At which biaxial strain in the (001) plane does the minimum direct gap of BaTe2 (I4/mcm) reach 2.28 eV, within 0.02 eV? To answer this I ran calculations with PBE0 in PySCF. The calculations used crystal structures that had previously been relaxed with PBEsol. Runs are possible only at the following settings: -1, 0, +1 and +2 %.

I began at 0 %, which gave 2.49 eV. Since the value was too high and the direction was not yet known, I made a second run at +1 %, obtaining 2.67 eV.

A linear estimate from the last two runs places the target at about -1.2 %. I ran the nearest available setting, -1 %, and obtained 2.29 eV. At -1 % the value of 2.29 eV meets the target of 2.28 eV, and the search was complete after three runs.